# Search over share of Nb replaced by Ta for a specified lattice parameter c of NbN (NiAs type)

The aim is to find the share of Nb replaced by Ta that brings the lattice parameter c of NbN (NiAs type) to 5.5972 Å, within a tolerance of 0.0050 Å. The calculations are carried out with r2SCAN in the unnamed plane-wave code. No settings other than 0, 12.5, 62.5, 87.5 and 100 % could be computed in this series.

At 12.5 %, the result was 5.5850 Å. The value falls short of the target, and one run alone does not indicate the direction. A second run at 0 % gave 5.5789 Å. Since the previous step led away from the target, 87.5 % was tried on the other side. The result was 5.6258 Å. Since the results at 12.5 % and 87.5 % bracket the target, 62.5 % was chosen next. The result was 5.6114 Å. No available setting gives a result within the tolerance. The two settings on either side of the target of 5.5972 Å are 12.5 % and 62.5 %, and the closer of them is 12.5 %, which gave 5.5850 Å. Linear interpolation between their results indicates a setting of about 36 %.

The table below records each of these runs in the sequence in which it was performed.

<table>
<tr><th>share replaced (%)</th><th>c (Å)</th></tr>
<tr><td>12.5</td><td>5.5850</td></tr>
<tr><td>0</td><td>5.5789</td></tr>
<tr><td>87.5</td><td>5.6258</td></tr>
<tr><td>62.5</td><td>5.6114</td></tr>
</table>